## Screening films that contain strontium for a target electron affinity

The question is which of 12 films that contain strontium has an electron affinity of 1.39 eV, within 0.10 eV. The electron affinity is calculated with PBE in the unnamed code, one candidate after the other.

The table lists the band gap of each candidate from earlier calculations.

```
candidate             crystal structure                     film  band gap (eV)
SrTiO3(100)                      I4/mcm                    8.3 Å            2.4
Sr3Ca3Ti6S4O14(100)                   –    8 Å, S at the surface            1.4
Sr3Hg2PbCl12(11-20)                   –   8 Å, Hg at the surface            2.3
SrLiSbS3(010)                    P2_1/c                   12.4 Å            1.1
Sr2ZrTiO6(100)                     I4/m                   11.4 Å            3.0
BaSr2MgO4(11-20)                      –   8 Å, Mg at the surface            1.7
SrMgO2(001)                        Pnma                   17.1 Å            2.7
SrF2(311)                      fluorite                    5.3 Å            4.7
Sr3Ca3Ti6Se4O14(100)                  –   8 Å, Se at the surface            0.9
Sr4As2O(100)                     I4/mmm                    4.9 Å            0.7
Sr2Ca3Br10(001)                       –  11 Å, Sr at the surface            4.1
SrZrTiPbO6(100)                     I-4                    8.6 Å            2.5
```

The search relies on a rule for films that contain strontium. From earlier results, those with a larger band gap mostly show a smaller electron affinity. We start with Sr3Hg2PbCl12(11-20). It gives 4.10 eV. Too high. We pick a candidate with a larger band gap, SrF2(311) (4.7 eV). The result is 1.43 eV. This crystal meets the target of 1.39 eV. The search ends here.